Which of 10 crystals that contain calcium reaches a bulk modulus of 38.37 GPa? A deviation of up to 1.00 GPa is accepted. The candidates are calculated one after the other, using SevenNet-0 in SevenNet. The following table gives the formation energy of the candidates. These values come from earlier calculations.

```
candidate       structure  formation energy (eV/atom)
Ca2Ir3O8             R-3m                      −1.486
Ca2Hg3Sn             R-3m                      −0.398
Ca2Al3As3            P4mm                      −0.456
CaMg3Te8              R-3                      −0.676
Ba3Sr2CaO6          P-62m                      −2.584
Ba2Ca2LiMg3Zn4         Pm                      −0.153
Ca3GeN              Pm-3m                      −0.789
Ca6Ge2SO            Fm-3m                      −1.285
SrCa3In2Pd4            P1                      −0.705
CaYPS              P4/mmm                      −1.814
```

Earlier results for crystals that contain calcium show a trend. Those with a higher formation energy mostly have a lower bulk modulus. This guides the choice of candidates.

SrCa3In2Pd4 is calculated first. It gives 53.98 GPa.

Since the value is too high, Ba2Ca2LiMg3Zn4 follows. Its formation energy of −0.153 eV/atom is higher. The calculation gives 24.86 GPa.

Linear estimate: formation energy of about −0.409 eV/atom. Nearest remaining candidate: Ca2Hg3Sn, at −0.398 eV/atom. Result: 37.80 GPa.

Its value meets the target of 38.37 GPa within the tolerance. The search stops with this crystal.